I want to find the shear strain between [001] and [100] at which BaSrCa2Sn2 (Pmn2_1) has a mean nearest-neighbour distance of 3.2652 Å, to within 0.0020 Å. The runs use PBEsol in VASP. Runs are possible only at the following settings: 0, +1.8, +3.6 and +5.4 %.

The run at 0 % comes out at 3.2959 Å. The value from the first run, taken at an end of the range, was too high. The settings left to try all lie on the same side of it. Of these, +1.8 % is next, with a result of 3.2863 Å.

A linear estimate from the last two points puts the target near +5.8 %. I run at +5.4 %, the closest setting, and get 3.2651 Å. The target of 3.2652 Å is now met within the tolerance, so the search ends after three runs.

Below is the full list of these runs, in the order in which they were run.

| strain (%) | mean nearest-neighbour distance (Å) |
|---|---|
| 0 | 3.2959 |
| 1.8 | 3.2863 |
| 5.4 | 3.2651 |